For PbZrO3 (Amm2), the mean nearest-neighbour distance should reach 2.076 Å, within 0.001 Å. The biaxial strain in the (010) plane needed is found with LDA in CP2K 2026.2. The choice is limited to -1, -0.5, 0, +0.5 and +1 %, since runs are possible only there.

The search starts at -1 %, which gives 2.066 Å. So far the result is too low, and stretching a crystal usually moves its atoms apart. The search therefore continues with -0.5 %, giving 2.068 Å.

Through the last two results, a straight line meets the target at about +1.50 %, so the next run is at +1 %. It gives 2.076 Å. This meets the target of 2.076 Å within the tolerance after three runs.